## Control of the lattice parameter a of CaCu2Si2 (I4/mmm) through the pressure

We sought the pressure at which the lattice parameter a of CaCu2Si2 (I4/mmm) reaches 3.89 Å, within 0.01 Å. The lattice parameter a was calculated with LDA in Quantum ESPRESSO. Only 0, 2, 4, 6 and 8 GPa are available as settings for the runs.

The first run, at 0 GPa, gives 3.96 Å. The current result is too high. Because pressure usually shortens the lattice parameters, the search moved to 4 GPa, which gave 3.91 Å. The linear estimate is 5.6 GPa. The nearest setting we can use is 6 GPa. It gives 3.89 Å. The target was 3.89 Å, and this result is within the tolerance. The search ended after three runs.